# Matching a target static permittivity within crystals of space group C2/m that contain nitrogen

I look for a static permittivity of 49.8, within 1.0, among 8 crystals of space group C2/m that contain nitrogen. Each candidate is calculated separately with PBEsol in Quantum ESPRESSO.

Each candidate's minimum direct gap, taken from earlier calculations, is shown below.

\begin{tabular}{lr}
\hline
candidate & minimum direct gap (eV) \\
\hline
Sr2SiCN4 & 1.673 \\
Y2ScInN4 & 1.375 \\
YScAl2N4 & 1.597 \\
YAl2InN4 & 1.985 \\
NaN3 & 4.344 \\
ScAl5N6 & 3.185 \\
MgCd2C3N6 & 2.554 \\
GaAlN2 & 2.305 \\
\hline
\end{tabular}

Among crystals of space group C2/m that contain nitrogen, a larger minimum direct gap has mostly gone with a lower static permittivity in earlier results. This guides my choice.

The first calculation, for GaAlN2, gives 29.8. Below target. The next choice is Y2ScInN4, with a smaller minimum direct gap of 1.375 eV, giving 49.6. This crystal fits, which ends the search.